**Tuning the lattice parameter b of VW2Si6 (Immm) by pressure**

The aim is to find the pressure at which VW2Si6 (Immm) has a lattice parameter b of 7.669 Å, to within 0.008 Å. The runs use PET-OMAD-S in UPET. We can only run the calculations at 0, 4, 8, 12 and 16 GPa.

At 0 GPa, the first result is 7.780 Å. Because pressure usually shortens the lattice parameters and the current value is too high, the next setting to try is 4 GPa. This yields 7.738 Å. From the last two runs, a linear estimate points to 10.6 GPa. Rounding to the nearest available setting, we run at 12 GPa and obtain 7.664 Å. The result matches the target within the tolerance, so we stop here.